From 10 crystals that contain strontium, a crystal with an effective hole mass of 0.26 mₑ, within 0.05 mₑ, was sought. Each candidate was calculated individually with PBE in Quantum ESPRESSO 7.5.

For each candidate, the minimum direct gap was already available from earlier calculations and is listed here.

```
candidate   structure  minimum direct gap (eV)
Sr2CaHf2O7       I4mm                     3.99
Sr4Sb2O        I4/mmm                     1.13
SrH2             Pnma                     3.85
Cs5SrCaP3       I-4m2                     0.33
Sr2TiPbO6       Fm-3m                     1.78
Sr2HfSnO6        P4/m                     3.72
SrCaTiO4         I4mm                     2.17
SrZrHfPbO6        R3m                     3.86
SrMg2Bi2        P-3m1                     0.41
SrI2         fluorite                     3.18
```

Earlier results for crystals that contain strontium had shown a tendency for those with a larger minimum direct gap to have a larger effective hole mass as well, and the search made use of this. For Sr2HfSnO6, the first crystal calculated, the result was 1.18 mₑ. The next candidate, SrCaTiO4, was chosen for its smaller minimum direct gap of 2.17 eV, because the previous value was too high. It gave 1.48 mₑ. For SrCaTiO4, the value moved away from the target in spite of the rule of thumb. Other factors besides the minimum direct gap evidently played a role, and further candidates were calculated. The next candidate, SrMg2Bi2, was chosen for its smaller minimum direct gap of 0.41 eV, because the previous value was too high. It gave 0.08 mₑ. The next candidate, Sr4Sb2O, was chosen for its larger minimum direct gap of 1.13 eV, because the previous value was too low. It gave 0.27 mₑ. This crystal met the requirement, and the search ended after four runs.